**Identification of a crystal with a given Young's modulus among crystals that contain indium**

Among 11 crystals that contain indium, one with a Young's modulus of 177.30 GPa, within 8.00 GPa, was sought. The Young's modulus was calculated for one candidate at a time with MACE 0.3.16 at the MACE-MPA-0 level. The table below gives the volume per atom of each candidate, as obtained in earlier calculations.

```
candidate    structure  volume per atom (Å³)
ScInO3              Cc                  12.2
Y2InN3           P-3m1                  14.2
InN        zinc blende                  16.2
LiLaIn6         P4/mmm                  25.5
GaIn2N3           Immm                  11.9
Ga3InP4          P-43m                  22.4
In2BAsP2          Imm2                  22.0
InAs         rock salt                  23.4
In8AgAu           C222                  25.8
In3Au2           P-3m1                  24.0
Y3InO6              Pc                  14.1
```

Since, for crystals that contain indium, a larger volume per atom has mostly been accompanied by a lower Young's modulus in earlier results, candidates are chosen with this in view. A first calculation for Ga3InP4 gave 103.04 GPa. Since the last result was too low, a candidate with a smaller volume per atom was taken. For InN (16.2 Å³), 123.38 GPa was obtained. The value falls short of the target. Accordingly, ScInO3, whose volume per atom is smaller at 12.2 Å³, was calculated next and yielded 172.44 GPa. This crystal meets the tolerance and is recorded as the result of the search, which required three runs.